This section describes a search among 12 films that contain aluminium for a maximum atomic spin moment of 2.75 μB, with a tolerance of 0.10 μB. Calculations are performed with PBEsol in VASP, one candidate at a time. The geometries are those obtained from an earlier relaxation with PBE. The density of states near the Fermi level of each candidate, known from earlier calculations, is listed below.

| candidate | crystal structure | film | DOS within 0.2 eV of the Fermi level (states/eV per atom) |
|---|---|---|---|
| CeAl2Ga2(100) | I4/mmm | 4.2 Å | 1.81 |
| MnAlCoCu(110) | P4mm | 8.3 Å | 0.60 |
| Ti2AlHg(110) | – | 8 Å, Hg at the surface | 1.19 |
| Al2CoRh(110) | P4/mmm | 4.2 Å | 0.95 |
| Mn2Al5(100) | P4/mbm | 4.4 Å | 0.77 |
| MnAlNiSi(110) | F-43m | 8.0 Å | 0.42 |
| Al2Fe3Ru3(110) | – | 8 Å, Ru at the surface | 1.07 |
| Al3Ni2Pt2Ru3(11-20) | – | 8 Å, Ru at the surface | 0.80 |
| Mn2ZnAl(110) | P4/mmm | 7.7 Å | 0.89 |
| VAl3(100) | I4/mmm | 3.8 Å | 0.81 |
| MnAl2Cu(110) | P4/mmm | 8.0 Å | 0.58 |
| MnAl2Ni(110) | P4/mmm | 9.9 Å | 0.57 |

For films that contain aluminium, it is known from earlier results that a higher density of states near the Fermi level is mostly accompanied by a smaller maximum atomic spin moment. This trend is used to select the next candidate.

The first candidate is MnAlCoCu(110), for which a maximum atomic spin moment of 3.62 μB is obtained. The last result exceeds the target. A candidate with a higher density of states near the Fermi level is therefore calculated: VAl3(100) (0.81 states/eV per atom), which yields 1.38 μB. Drawing a straight line through the last two points, the target should sit near a density of states near the Fermi level of 0.68 states/eV per atom. Mn2Al5(100) is nearest among those left, with 0.77 states/eV per atom, and comes out at 2.71 μB. This crystal is therefore accepted as the one looked for, and the search is concluded.